**Selecting a crystal by effective hole mass among crystals of space group C2/m**

The aim is to find, among 10 crystals of space group C2/m, one with an effective hole mass of 2.92 mₑ, within 0.10 mₑ. Candidates are calculated one at a time with mBJ in VASP 6.6.1. Before these calculations, all structures were relaxed with r2SCAN. Each candidate's band gap, known from earlier calculations, is given in the following table.

| candidate | band gap (eV) |
|---|---|
| Cd2Pb3Se5 | 1.1 |
| Ge3SnO8 | 3.2 |
| In2Ge2O7 | 4.3 |
| La2Sc8AlInN12 | 1.6 |
| Y3Sc4N7 | 1.0 |
| Sc3AlIn2N6 | 2.2 |
| LuYSi2O7 | 6.9 |
| V2ZnO6 | 2.7 |
| Zn2Pb3Te4Se | 0.8 |
| La2Si2O7 | 4.9 |

For crystals of space group C2/m, earlier results indicate that the effective hole mass is mostly larger where the band gap is larger, which informs the choice of candidate.

Starting with In2Ge2O7, the effective hole mass comes out as 2.00 mₑ. Too low. Next comes La2Si2O7, whose band gap is larger at 4.9 eV, and it gives 2.93 mₑ. This is within the tolerance of the target, so this crystal is the one sought.